# Dependence of the lattice parameter c of MnBi (NiAs type) on share of Bi replaced by Sb

The search determines the share of Bi replaced by Sb at which the lattice parameter c of MnBi (NiAs type) reaches 5.494 Å to within 0.002 Å, using LDA calculations in VASP 6.6.1. The runs are restricted to 0, 6.25, 12.5 and 25 %.

The first run, at 6.25 %, gives 5.468 Å. The result falls short of the target, and a single run fixes no direction, so a trial at 12.5 % is made, giving 5.467 Å. That step moved away from the target, so the search turns to 0 %, with 5.493 Å. As this lies within the tolerance, no further runs are needed. The search took three runs.